**Which biaxial strain in the (10-10) plane gives SiC (P3m1) the wanted in-plane stress**

Here is how I found the biaxial strain in the (10-10) plane at which SiC (P3m1) has an in-plane stress of −7.0 GPa, to within 2.0 GPa. All runs were done with PET-OMAD-S in UPET 0.3.1. Bear in mind that the calculations can be set up at -3, -1.5, +1.5 and +3 % and at no other settings.

I started at −3 % and got −17.3 GPa.

The value so far was too low, and since more stretching needs more tensile stress, the next setting had to lie on the side that corrects this. I chose +1.5 %, which gave 7.4 GPa.

Drawing a straight line through the last two results puts the target at roughly −1.1 %. The closest setting I could use was −1.5 %, and there the result was −8.3 GPa.

Since this lies within the tolerance, the search was complete after three runs.

Here are all the runs I just described, in the order I made them:

```
strain (%),in-plane stress (GPa)
-3,-17.3
1.5,7.4
-1.5,-8.3
```